The formation energy of crystals of three elements and the search for a match

This search runs through 11 crystals of three elements, one calculation at a time, until one has a formation energy of −0.475 eV/atom, within 0.100 eV/atom. All calculations use SCAN in VASP. Previous calculations have established the volume per atom of every candidate. These values are collected in the following table.

| candidate | volume per atom (Å³) |
|---|---|
| ZrWN (P3m1) | 13.85 |
| MgZnTe2 (P-4m2) | 30.88 |
| Sr2CaO3 (P-3m1) | 15.98 |
| LaScF6 (P2/m) | 14.71 |
| Sn2Pb3S5 (C2/m) | 25.57 |
| TaNbGe (P3m1) | 17.85 |
| GePbO4 (Cmmm) | 11.61 |
| NbVN2 (Pmm2) | 9.83 |
| Hf3Nb2S10 (I4/mmm) | 19.20 |
| Si3SnO8 (Immm) | 8.84 |
| SiGe10Pb (P1) | 21.71 |

Earlier results for crystals of three elements show that those with a larger volume per atom mostly have a higher formation energy as well. This trend guides the choice among the candidates. The calculation for LaScF6, the first candidate, gives −4.225 eV/atom. Since the value falls short, the search moves to Sn2Pb3S5, whose volume per atom of 25.57 Å³ is larger. It gives −0.532 eV/atom. The target of −0.475 eV/atom has now been reached closely enough, and this crystal ends the search after two runs.